Which of the crystals that contain oxygen has the wanted longitudinal speed of sound

This exercise looks for a longitudinal speed of sound of 6.4 km/s, within 0.1 km/s, among 12 crystals that contain oxygen. Candidates are run one after the other with rev-vdW-DF2 in CP2K 2026.2.

Below, the candidates are listed with their known mean atomic mass.

```json
[
  {"candidate": "WO3", "structure": "ReO3 type", "mean atomic mass (u)": 58},
  {"candidate": "WO3", "structure": "P4/nmm", "mean atomic mass (u)": 58},
  {"candidate": "CeO2", "structure": "fluorite", "mean atomic mass (u)": 57},
  {"candidate": "Li2NiO2", "structure": "Immm", "mean atomic mass (u)": 21},
  {"candidate": "GeO2", "structure": "rutile", "mean atomic mass (u)": 35},
  {"candidate": "SiO2", "structure": "P6_222", "mean atomic mass (u)": 20},
  {"candidate": "SrHfO3", "structure": "cubic perovskite", "mean atomic mass (u)": 63},
  {"candidate": "SrZrO3", "structure": "cubic perovskite", "mean atomic mass (u)": 45},
  {"candidate": "CaGeO3", "structure": "cubic perovskite", "mean atomic mass (u)": 32},
  {"candidate": "SrSnO3", "structure": "cubic perovskite", "mean atomic mass (u)": 51},
  {"candidate": "CdO", "structure": "rock salt", "mean atomic mass (u)": 64},
  {"candidate": "SrTaO3", "structure": "cubic perovskite", "mean atomic mass (u)": 63}
]
```

For crystals that contain oxygen, earlier results link a higher mean atomic mass to a lower longitudinal speed of sound in most cases. The choice of candidates follows this rule. Starting with WO3 (P4/nmm), we get 6.6 km/s. The value is too high. SrHfO3, with a higher mean atomic mass of 63 u, comes next and gives 6.4 km/s. With this result the target of 6.4 km/s is met, and the search among the crystals is complete.